Biaxial strain in the (0001) plane as a control on the density of CuHClF (R3m)

The aim here is to find the biaxial strain in the (0001) plane at which CuHClF (R3m) attains a density of 2.81 g/cm³, to within 0.01 g/cm³. The density is computed with PBE+D3(BJ) in GPAW 26.7.0. It should be kept in mind that the calculations were restricted to -1, 0, +1 and +2 %.

The search opens with a run at −1 %, which gives 2.89 g/cm³. The current value is too high, and the physics offers a clear guide here: stretching a crystal usually lowers its density. Following this, the search turns to +1 %, where the value is 2.81 g/cm³. With the result now inside the tolerance, the search ends. It required two runs in all.